We search 12 films that contain magnesium for a surface energy of 0.57 J/m², with a tolerance of 0.04 J/m². Candidates are calculated one by one using EAM in LAMMPS. For each candidate the mean nearest-neighbour distance is already known from previous calculations, as shown below.

| candidate | crystal structure | film | mean nearest-neighbour distance (Å) |
|---|---|---|---|
| MgPd2Pt5(100) | I4/mmm | 5.8 Å | 2.68 |
| Mg5Au(10-10) | R32 | 4.6 Å | 2.96 |
| Mg2Ag5(001) | C2/m | 6.6 Å | 2.78 |
| MgPb2(11-20) | P-6m2 | 6.9 Å | 3.24 |
| MgZr(11-20) | R-3m | 6.1 Å | 2.98 |
| MgPb(001) | C2/m | 10.7 Å | 3.19 |
| MgAl(11-20) | R-3m | 9.2 Å | 2.88 |
| MgPb3(11-20) | P-6m2 | 7.0 Å | 3.26 |
| MgAg3(111) | Cu3Au type | 4.7 Å | 2.81 |
| Mg5Pb(10-10) | P-62m | 19.3 Å | 3.20 |
| MgAg2(110) | C2/m | 8.9 Å | 2.84 |
| MgZr3(111) | Cu3Au type | 7.7 Å | 3.10 |

Among films that contain magnesium, a larger mean nearest-neighbour distance has mostly gone with a lower surface energy in earlier results. The search uses this to choose candidates.

1. We start with MgZr(11-20) and obtain a surface energy of 1.41 J/m².
2. This is too high, so the next candidate has a larger mean nearest-neighbour distance: MgPb3(11-20), with 3.26 Å. It gives 0.43 J/m².
3. This is too low, so the next candidate has a smaller mean nearest-neighbour distance: Mg5Pb(10-10), with 3.20 Å. It gives 0.45 J/m².
4. We need a higher value and therefore a smaller mean nearest-neighbour distance. The next candidate, MgZr3(111) (3.10 Å), yields 1.32 J/m².
5. A straight line through the last two results puts the target at a mean nearest-neighbour distance of about 3.19 Å. Of those left, MgPb(001) comes nearest (3.19 Å), and it gives 0.54 J/m².

This crystal meets the target of 0.57 J/m², and the search stops here.